The question is at which strain along [100] under uniaxial stress the volume per atom of Al2Cu (I4/mmm) reaches 14.15 Å³. A tolerance of 0.01 Å³ is allowed. Calculations with PBEsol in VASP 6.6.1 answer it. The search is limited to the settings -2, -1, 0, +1 and +2 %.

First run: at 0 %, the value is 14.28 Å³. The value so far is too high. We know that stretching a crystal usually gives it more volume. The next setting is therefore −2 %. It gives 14.15 Å³. The result is close enough to 14.15 Å³. No further run is needed.